This section determines the thickness of a film with (100) faces at which the density of states near the Fermi level of HfTa4C5 (C2/m) reaches 0.326 states/eV per atom, within 0.006 states/eV per atom, using PBEsol calculations in VASP. Calculations are available only at the settings 4.6, 9.1, 13.7 and 18.3 Å.

At 4.6 Å, the initial run gives 0.581 states/eV per atom. The value from the first run, made at the end of the available range, is too high. The search accordingly moves to the settings that remain on one side, beginning with 9.1 Å, which gives 0.437 states/eV per atom. Because the previous step fell short, the setting is advanced to 13.7 Å. The result is 0.340 states/eV per atom. The last step moved in the right direction but not far enough, so the next run is made at 18.3 Å. It gives 0.326 states/eV per atom. This satisfies the tolerance, which concludes the search.